The target is a mean nearest-neighbour distance of 2.14 Å for La2MgBiO6 (R-3), within 0.01 Å. The setting to vary is the pressure. Each run uses revPBE+D3(BJ) in CP2K 2026.2. We can run the calculation at 0, 4, 8 and 12 GPa only.

At 12 GPa, the first run gives 2.10 Å. At this point the value is too low. The next setting follows from a known fact: pressure usually brings the atoms closer together. So we take 8 GPa. This gives 2.11 Å. The direction was right, but the step was too short. So we go on to 4 GPa. The result is 2.14 Å. This meets the target 2.14 Å. No further runs are needed.